**On the pressure at which BaZrAl2O6 (P4/mmm) attains a set volume per atom**

Sought: the pressure at which the volume per atom of BaZrAl2O6 (P4/mmm) reaches 10.108 Å³, within 0.040 Å³. This is answered by calculations with r2SCAN in GPAW 26.7.0. Runs are restricted to the settings 0, 5, 10 and 20 GPa.

At 5 GPa, the first result is 10.317 Å³. So far the result is too high. It is known that pressure lowers the volume per atom. The next setting was therefore 10 GPa, which gave 10.101 Å³. The target of 10.108 Å³ is met within the tolerance. The search is complete after two runs. Interpolation between runs puts exactly 10.108 Å³ at about 9.84 GPa.